## A target transverse strain for Re2Mo2Se7S (Cm): search over the strain along [001] under uniaxial stress

The task is set for Re2Mo2Se7S (Cm). At which strain along [001] under uniaxial stress does its transverse strain come to 0.46 %, within 0.04 %? Calculations with rev-vdW-DF2 in VASP are used to answer this. Runs are possible only at -1.6, -0.8, +0.8 and +1.6 %.

The starting point is +1.6 %. There, -0.42 % is found.

The present value is too low. The side to search is set by a known relation: a crystal that is stretched in one direction usually shrinks across it. Accordingly -0.8 % is used. It yields 0.22 %.

The target is placed at about -1.70 % by a straight line through the last two runs. The run at -1.6 %, the nearest setting, gives 0.43 %.

The tolerance is met, so no further runs are needed.